The question here is at which pressure the minimum direct gap of H4SeC7 (Pbca) comes to 2.34 eV, to within 0.03 eV. Calculations with LDA in VASP are used to find it. Before these calculations, the structures were relaxed with a different method, HSE06+D3. We are restricted here to a fixed set of settings, namely 0, 1, 2 and 4 GPa.

The first run, at 0 GPa, gives 2.63 eV. Too high at the first, end-of-range setting. That leaves settings on one side only. The next, 2 GPa, gives 2.33 eV. Since this falls within the tolerance, the search ends after two runs. By interpolation between the runs, the exact value 2.34 eV corresponds to about 1.93 GPa.